We sought, among 10 sheets that contain cadmium, one with an ionisation energy of 7.65 eV, within 0.03 eV. The ionisation energy was calculated for one candidate at a time, using PBE+D3(BJ) in Quantum ESPRESSO. Earlier calculations provide the mean nearest-neighbour distance for every candidate, as given below.

| candidate | form | mean nearest-neighbour distance (Å) |
|---|---|---|
| ZnCdBr4 | single layer | 2.672 |
| ZnCdBr2Cl2 | single layer | 2.568 |
| ZnCd2Cl6 | single layer | 2.552 |
| ZnCdCl4 | 3 layers | 2.510 |
| CdHgCl4 | 2 layers | 2.663 |
| CdBr2 | 2 layers | 2.796 |
| CdCl2 | parallel, Cl over Cd | 2.653 |
| ZnCd3Cl8 | 2 layers | 2.576 |
| CdI2 | 4 layers | 3.003 |
| In2Cd2O5 | single layer | 2.244 |

For sheets that contain cadmium, earlier results indicate that the ionisation energy is mostly lower where the mean nearest-neighbour distance is larger. This served as a guide in the search.

We began with ZnCdCl4, whose ionisation energy comes out as 7.82 eV. Next, ZnCd3Cl8 was chosen for its larger mean nearest-neighbour distance of 2.576 Å, since the previous value was too high. It yields 7.88 eV. For ZnCd3Cl8, the value departs from the target despite the rule of thumb, showing that the mean nearest-neighbour distance is not all that matters. We proceeded with the search. Being too high, the value calls for a larger mean nearest-neighbour distance. For CdHgCl4, with 2.663 Å, the result is 7.63 eV. No other candidates were needed, because this crystal meets the target of 7.65 eV within the tolerance.